Among 10 crystals that contain germanium, one with a band gap of 3.0 eV within 0.1 eV is sought. Each candidate is calculated separately using LDA in ABINIT 10.8.3. The crystal structures had been relaxed with r2SCAN before these calculations.

For all candidates the mean atomic mass is known in advance. The values are:

```
candidate   structure  mean atomic mass (u)
Ge3SnO8            P2                 38.72
Ge3SnO8          P2/m                 38.72
ZrGe3O8         P-4m2                 36.43
Mg2Ge            Pnma                 40.41
TiGe2O6          C2/c                 32.12
Si3Ge           P-4m2                 39.22
SiGeSn2O8         R3m                 38.84
Si2GeSn5           Cm                 90.29
TiGe4SnO12         C2                 36.06
Mg2Ge           P-62m                 40.41
```

The choice was guided by earlier results for crystals that contain germanium, in which a higher mean atomic mass mostly comes with a smaller band gap.

For the first candidate, Mg2Ge (Pnma), the result is 0.0 eV.

The result is too low, so a crystal with a lower mean atomic mass is chosen next: TiGe2O6, with 32.12 u. It gives 3.2 eV.

From the last two results, a linear estimate gives roughly 32.64 u for the mean atomic mass. The candidate left that comes nearest is TiGe4SnO12 (36.06 u). It gives 3.1 eV.

The result matches the target of 3.0 eV, so this is the crystal sought. The search took three runs.